Volume per atom of MgCuO2 (P-6m2) as a function of biaxial strain in the (0001) plane

Task: find the biaxial strain in the (0001) plane that brings the volume per atom of MgCuO2 (P-6m2) to 10.90 Å³ (tolerance 0.02 Å³). Method: PBEsol+U, program: the unnamed code. Runs can be carried out at -1, 0, +1 and +2 % and at no other setting.

The search begins at +1 %, where the value is 11.08 Å³. With the value too high, the next setting is chosen on the side indicated by physics: stretching a crystal usually gives it more volume. This gives 0 %, with the result 10.91 Å³. The result lies within the tolerance, and the search stops here, after two runs.